## Which of the crystals of space group R3m reaches the target band gap

Using HSE03 in VASP 6.6.1, we calculate the band gap of 13 crystals of space group R3m one by one until one reaches 2.670 eV within 0.100 eV. Before these calculations, we relax the crystal structures with PBE. The table lists the mean atomic mass of each candidate, which is already known.

```
candidate    mean atomic mass (u)
HgPbTe2                       166
Si3Sn                          51
BaCeO2F2                       58
CdHgTeSe                      130
Mg2Hg3Te4Se                   124
SiC                            20
In2AsP                         84
BePbAs2                        92
ZnPbTe2                       132
Zn2TeSe                        84
HgZnTe2                       130
GaAl3As4                       56
Al3In2P5                       47
```

The choice follows a trend in earlier results for crystals of space group R3m: a higher mean atomic mass usually comes with a smaller band gap.

1. HgZnTe2 comes first and gives 0.435 eV.
2. The value falls short, so we move to Al3In2P5, with a lower mean atomic mass of 47 u. It returns 1.857 eV.
3. Too low. The next candidate, SiC, has a lower mean atomic mass (20 u) and yields 2.673 eV.

This crystal is the one the search looks for, so it ends here.